Strain along [0001] under uniaxial stress as a means to set the band gap of MgBe2N2 (P-3m1)

The aim here is to find the strain along [0001] under uniaxial stress that gives MgBe2N2 (P-3m1) a band gap of 6.151 eV, within 0.008 eV. All runs use PBE0, in VASP. The structures used here come from an earlier relaxation with PBEsol. The calculations cover only the settings -1, -0.5, 0, +0.5 and +1 %.

The search starts at 0 %. This gives 6.116 eV.
The value is too low. The direction is not yet known. A second run at -0.5 % gives 6.156 eV.
With this, the target is reached. Two runs were needed in total.